Determination of the biaxial strain in the (100) plane at which BiSbTe2Se (C2/m) attains a target volume per atom

It was to be determined at which biaxial strain in the (100) plane the volume per atom of BiSbTe2Se (C2/m) comes to 31.726 Å³ within 0.030 Å³. Calculations were performed with VASP 6.6.1 at the r2SCAN+D3(BJ) level. Runs are available at -0.8, 0, +0.8 and +1.6 % only.

At 0 %, a value of 31.948 Å³ was obtained in the first run. So far the result is too high. It is known that stretching a crystal usually gives it more volume. Accordingly, −0.8 % is chosen as the next setting, and 31.712 Å³ is obtained. This lies within the tolerance, and the search is ended. The setting at which exactly 31.726 Å³ would be obtained is estimated by interpolation at about −0.753 %.